Searching crystals that contain nitrogen for a chosen density

The search ran over 13 crystals that contain nitrogen, looking for a density of 2.95 g/cm³ within 0.30 g/cm³. Candidates were calculated one after another with LDA in SIESTA.

What we knew going in was the mean atomic mass of each candidate, shown below.

| candidate | structure | mean atomic mass (u) |
|---|---|---|
| Sc3InN4 | Cmmm | 38.2 |
| AlIn2N3 | Imm2 | 49.8 |
| Al3B3SbN5 | Cm | 25.4 |
| AlB2N3 | Fmm2 | 15.1 |
| Zr4Hf3N7 | C2/m | 71.3 |
| Sc3BN4 | Cmc2_1 | 25.2 |
| Hf2BrN2Cl | R3m | 83.4 |
| Ga2Sb3AsN4 | Imm2 | 63.6 |
| ZnSiN2 | P3m1 | 30.4 |
| MoBiN3 | P4mm | 69.4 |
| Al3SbPN | Cm | 41.3 |
| Ta2WCN2 | Amm2 | 97.6 |
| GaIn5N6 | Cm | 60.7 |

Earlier work on crystals that contain nitrogen had shown that a higher mean atomic mass mostly meant a higher density, so we chose accordingly. The first candidate was AlIn2N3, and its density came out as 6.16 g/cm³. It was too high, so we went for a crystal with a lower mean atomic mass. That was Al3B3SbN5, at 25.4 u, and it came out at 2.96 g/cm³. So this crystal was the one, and the search ended.